Among 14 films with (10-10) faces, the goal is a surface energy of 2.5 J/m², within 0.1 J/m². Candidates are calculated individually with PET-MAD-S 1.6 using UPET.

The table below lists the mean nearest-neighbour distance of each candidate, as known from earlier calculations.

| candidate | crystal structure | film | mean nearest-neighbour distance (Å) |
|---|---|---|---|
| Zn6As3BrCl2(10-10) | P31m | 6.2 Å | 2.362 |
| BP(10-10) | wurtzite | 16.5 Å | 1.933 |
| CdS(10-10) | wurtzite | 3.6 Å | 2.454 |
| YIn2N3(10-10) | P-3m1 | 5.9 Å | 2.154 |
| TaVC2(10-10) | R-3m | 5.2 Å | 1.958 |
| In6SbAs2P3(10-10) | P31m | 6.5 Å | 2.566 |
| Al3Cu2(10-10) | P-3m1 | 7.2 Å | 2.455 |
| Ta2NbC3(10-10) | P-3m1 | 5.5 Å | 2.038 |
| Al5GaN6(10-10) | P31m | 14.1 Å | 1.858 |
| Sc2VN3(10-10) | P-3m1 | 10.7 Å | 2.047 |
| HgTe(10-10) | wurtzite | 16.0 Å | 2.805 |
| LiMg2(10-10) | R32 | 7.9 Å | 3.039 |
| TaNbC2(10-10) | R-3m | 5.5 Å | 2.045 |
| SrCa2F6(10-10) | P-3m1 | 10.2 Å | 2.278 |

Among films with (10-10) faces, the earlier results show a trend: a larger mean nearest-neighbour distance mostly comes with a lower surface energy. This tells us where to look.

1. Starting with Zn6As3BrCl2(10-10), the calculated surface energy is 0.3 J/m².
2. That is too low, so the next candidate should have a smaller mean nearest-neighbour distance: Al5GaN6(10-10), with 1.858 Å. It gives 2.5 J/m².

That is within tolerance, so this crystal is the answer to the search.